# Finding the biaxial strain in the (0001) plane that gives Sc2GaN3 (P-3m1) a chosen minimum direct gap

To find the biaxial strain in the (0001) plane at which Sc2GaN3 (P-3m1) has a minimum direct gap of 1.748 eV within 0.010 eV, runs at several settings are calculated with PBEsol in Elk 10.4.9. The calculations start from structures that had already been relaxed with PBE. Calculations are available only at -2.25, -1.5, -0.75 and 0 %.

Starting at -1.5 %, the result is 1.823 eV. As the value exceeds the target and the direction is not yet known, the next run is at -2.25 %. It gives 1.747 eV. That is close enough to the target of 1.748 eV, and the search stops here.